We searched 11 crystals that contain silicon for one with a minimum direct gap of 8.0 eV, within 0.2 eV, computing the minimum direct gap of each candidate in turn with r2SCAN in VASP. Earlier calculations give the volume per atom of each candidate, listed below.

\begin{tabular}{lr}
\hline
candidate & volume per atom (Å³) \\
\hline
Si9Ge7 (P3m1) & 21.20 \\
BaSiO3 (cubic perovskite) & 10.90 \\
Si3As3N (P6\_3/m) & 20.29 \\
SiGeO4 (P312) & 16.54 \\
Hf2SiSnO8 (Pm) & 11.16 \\
LiSiBO4 (I-4) & 9.41 \\
Zn2SiGeN4 (Pc) & 10.82 \\
CuAgHgSiSe4 (I-4) & 24.11 \\
MgZnSi2O6 (Cm) & 9.71 \\
Si3GeO8 (Pmmm) & 8.18 \\
Si4Sn (I-4m2) & 22.70 \\
\hline
\end{tabular}

Earlier results for crystals that contain silicon show that those with a larger volume per atom mostly have a smaller minimum direct gap, which guides the choice among these candidates. Starting with BaSiO3, we obtain 2.3 eV. Since the result is too low, we chose LiSiBO4, whose volume per atom is smaller at 9.41 Å³, and obtained 7.9 eV. The result falls within the tolerance, so this is the crystal the search was looking for.